For AlAgO2 (P6_3/mmc), I searched for the pressure that sets its volume per atom to 10.96 Å³, within 0.05 Å³, using PET-OMat-S in UPET. I could only run the calculations at 0, 2, 4 and 8 GPa, so the answer has to come from those settings.

The first calculation, at 0 GPa, comes out at 11.36 Å³.

So far the value was too high. It is well established that pressure lowers the volume per atom, so the next setting to try was 2 GPa, and it gave 11.21 Å³.

Drawing a straight line through the last two results, I expect the target near 5.3 GPa. I ran the closest available setting, 4 GPa, and got 11.07 Å³.

The last step helped but was not enough. Going on to 8 GPa, I obtained 10.82 Å³.

No available setting meets the target of 10.96 Å³ within the tolerance. It sits between the results for 4 GPa and 8 GPa, which are neighbours, and the nearer one is 4 GPa at 11.07 Å³. Interpolating linearly between the two puts the target at about 5.8 GPa.